Calculations in GPAW 26.7.0 with PBE are used here. They should find the strain along [100] under uniaxial stress at which ScNbH2 (Pmmm) reaches a maximum zone-centre phonon frequency without LO shift of 1395.32 cm⁻¹, within 1.00 cm⁻¹. Each run must use one of the listed settings. These are 0, +0.8, +1.6 and +2.4 %.

First try: 0 %. This gives 1419.34 cm⁻¹.

Because the first run sat at the end of the range and came out too high, only one side can be searched. +1.6 % is tried next. It yields 1402.96 cm⁻¹.

The linear estimate from the last two runs is +2.35 %. Nearest to that is +2.4 %, which gives 1395.08 cm⁻¹.

This is within the tolerance. The search ends.